# Which of the crystals of four elements has the wanted formation energy

Problem: which of the 14 crystals of four elements has a formation energy of −0.7687 eV/atom, to within 0.1000 eV/atom? The formation energy is calculated with PBEsol in VASP, one candidate at a time. The candidates and their mean nearest-neighbour distances, as found in earlier calculations, are given in the table.

| candidate | structure | mean nearest-neighbour distance (Å) |
|---|---|---|
| HfTi2SiO8 | Pmmm | 1.904 |
| Al3CoCuPt | P4mm | 2.529 |
| MnInNiRh | Pmmm | 2.655 |
| Mg2Cd4Te3S3 | P3m1 | 2.592 |
| Zr2HfNbO8 | I-4 | 2.031 |
| In5Ni2Ag2Bi | P3m1 | 2.748 |
| NaP2HO6 | R32 | 1.717 |
| V2AgBiO7 | C2 | 1.812 |
| ZrTl2NiTe4 | I-42m | 2.749 |
| Al2GaAsP2 | P3m1 | 2.380 |
| Sr2HfRuO6 | C2/m | 2.097 |
| In4SbP2N | Pmm2 | 2.394 |
| MgZnTeSe | P3m1 | 2.526 |
| Sc2V2NiAu | P4/mmm | 2.697 |

In earlier results for crystals of four elements, the mean nearest-neighbour distance and formation energy mostly rise together, a larger mean nearest-neighbour distance going with a higher formation energy. This shapes the choice.

First, HfTi2SiO8: −3.0516 eV/atom. The value is too low. Moving to a larger mean nearest-neighbour distance, MnInNiRh (2.655 Å) gives −0.1481 eV/atom. Linearly, the target corresponds to a mean nearest-neighbour distance of about 2.494 Å. Among the remaining crystals, MgZnTeSe, with 2.526 Å, is nearest. It gives −0.7835 eV/atom. We have found the crystal matching −0.7687 eV/atom, after three runs.